Which of 14 crystals that contain molybdenum has a maximum zone-centre phonon frequency without LO shift of 449.6 cm⁻¹, within 10.0 cm⁻¹? The candidates were calculated one at a time with PET-MAD-S 1.6 in UPET to answer this. The following table gathers the bulk modulus of the candidates, taken from earlier calculations.

```json
[
  {"candidate": "WMoSiGe", "structure": "P3m1", "bulk modulus (GPa)": 202.15},
  {"candidate": "IrMoO5", "structure": "Pmma", "bulk modulus (GPa)": 210.20},
  {"candidate": "TaNbMo4", "structure": "Cmmm", "bulk modulus (GPa)": 174.15},
  {"candidate": "Nb5MoP3C3", "structure": "P3m1", "bulk modulus (GPa)": 229.42},
  {"candidate": "NbMoSiC", "structure": "R3m", "bulk modulus (GPa)": 220.08},
  {"candidate": "W2Mo2Si5Ge3", "structure": "Pm", "bulk modulus (GPa)": 185.51},
  {"candidate": "TiTaMoSi6", "structure": "P2", "bulk modulus (GPa)": 169.82},
  {"candidate": "TaWMo2As6", "structure": "Cm", "bulk modulus (GPa)": 97.87},
  {"candidate": "W3MoSi8", "structure": "Cmmm", "bulk modulus (GPa)": 200.20},
  {"candidate": "W2MoN3", "structure": "Cm", "bulk modulus (GPa)": 321.11},
  {"candidate": "MoSi2", "structure": "P6_222", "bulk modulus (GPa)": 169.00},
  {"candidate": "HfNb2MoN4", "structure": "Cm", "bulk modulus (GPa)": 237.26},
  {"candidate": "VMoC2", "structure": "R3m", "bulk modulus (GPa)": 212.12},
  {"candidate": "HfTaW2Mo2", "structure": "Imm2", "bulk modulus (GPa)": 197.93}
]
```

Earlier results for crystals that contain molybdenum show that those with a higher bulk modulus mostly have a higher maximum zone-centre phonon frequency without LO shift, and this guided the choice of candidates.

1. TaWMo2As6 is taken first, and its maximum zone-centre phonon frequency without LO shift comes to 294.8 cm⁻¹.
2. The value is too low, which points to a crystal with a higher bulk modulus, and MoSi2, whose bulk modulus is 169.00 GPa, yields 402.2 cm⁻¹.
3. A linear estimate from the two latest results places the target near a bulk modulus of 200.39 GPa, so W3MoSi8, whose bulk modulus of 200.20 GPa is the closest among those remaining, is next. It gives 443.2 cm⁻¹.

That matches 449.6 cm⁻¹ within the tolerance, so this crystal is the one being looked for.